We searched 11 crystals of space group Fm-3m that contain silicon for one with a formation energy of 0.502 eV/atom, within 0.030 eV/atom, calculating the formation energy of each candidate in turn with PET-OMat-S in UPET. Before the search began, we collected the mean nearest-neighbour distance of each candidate from earlier calculations, as shown in the table.

| candidate | mean nearest-neighbour distance (Å) |
|---|---|
| Fe3Si | 2.416 |
| GaSi3 | 2.739 |
| Mo3Si | 2.684 |
| Si3Sn | 2.872 |
| Cu3Si | 2.501 |
| Mn3Si | 2.433 |
| Au3Si | 2.831 |
| Ca6SiGeN2 | 2.606 |
| Ni3Si | 2.409 |
| Ta8Si7C | 2.429 |
| Cr3Si | 2.483 |

The choice of the next candidate followed earlier results for crystals of space group Fm-3m that contain silicon, in which a larger mean nearest-neighbour distance was mostly accompanied by a higher formation energy. The calculation for the first candidate, Cu3Si, gave -0.008 eV/atom. Because the last result was too low, GaSi3, with a larger mean nearest-neighbour distance of 2.739 Å, was calculated next and gave 0.485 eV/atom. With 0.485 eV/atom, GaSi3 met the target, and the search ended after two runs.